**Picking one of the crystals of space group I-4m2 that contain phosphorus by its longitudinal speed of sound**

Our candidates are 14 crystals of space group I-4m2 that contain phosphorus. The goal is a longitudinal speed of sound of 5.754 km/s, within 0.100 km/s. Each calculation uses MACE-MPA-0 in MACE 0.3.16 and covers one crystal.

First, the volume per atom of every candidate. Earlier calculations give these values:

```
candidate   volume per atom (Å³)
In3As2P                   28.625
Al5SbAs2P2                23.270
AlB2PN2                    9.304
ErScP2O8                  11.499
In5As4P                   29.055
LuCoCuP2                  13.850
Ga2CuPS2                  19.856
GaIn2Bi2P                 32.673
Sc2AsPO8                  11.520
AlGa4As4P                 23.024
In5AsP4                   27.248
Ga2InB2P5                 17.617
Al5As4P                   22.812
Ga3AsP2                   21.766
```

Earlier results give us a rule of thumb for crystals of space group I-4m2 that contain phosphorus. When the volume per atom is larger, the longitudinal speed of sound is mostly lower. This guides which candidate we try.

First candidate: GaIn2Bi2P. Its longitudinal speed of sound is 3.171 km/s.

We are below the target. So we look for a smaller volume per atom. Ga2CuPS2, at 19.856 Å³, gives 5.231 km/s.

A linear estimate through the last two points gives a volume per atom of about 16.602 Å³. Among the remaining crystals, Ga2InB2P5 is nearest (17.617 Å³). We get 5.791 km/s.

So the search ends here, after three runs. This is the crystal we wanted.